To find which of 12 crystals of space group Fm-3m that contain chlorine has a band gap within 0.20 eV of 2.76 eV, I calculated the candidates in turn with PBEsol, using VASP. The atomic positions and cells were taken from a prior PBE relaxation. Here are the candidates with their mean atomic mass, which I had beforehand:

| candidate | mean atomic mass (u) |
|---|---|
| CsTlCl3 | 88.7 |
| Rb2ZrCl6 | 52.8 |
| Li6CdCl8 | 29.2 |
| K2AlAgCl6 | 42.6 |
| Na6CdCl8 | 35.6 |
| CdCu6Cl8 | 51.8 |
| Cs2AgAsCl6 | 66.1 |
| Cs2ZrCl6 | 63.3 |
| Cs2TeCl6 | 67.3 |
| K2PtCl6 | 54.0 |
| Cs2AgSbCl6 | 70.8 |
| Tl2WCl6 | 89.5 |

Earlier results for crystals of space group Fm-3m that contain chlorine show that those with a higher mean atomic mass mostly have a smaller band gap, so I used that to guide my choice.

I started with Cs2ZrCl6, whose band gap came out at 3.65 eV. That was too high. I tried Cs2TeCl6 next, with a mean atomic mass of 67.3 u, which is higher, and found 2.71 eV. So this one fits, and I did not need to look further.